The search concerned MnCuSb (I-4m2): at which strain along [001] under uniaxial stress would its uniaxial stress be 0.7 GPa, within 0.1 GPa? It was carried out with PBEsol in VASP 6.6.1. Only the settings -2, -1, +1 and +2 % were open to calculation.

The search began at +2 %, where the value came out at 1.3 GPa. Because more stretching needs more tensile stress, and the value up to this point was too high, +1 % was taken as the next setting. It yielded 0.7 GPa. This result met the target of 0.7 GPa within the tolerance, which ended the search after two runs.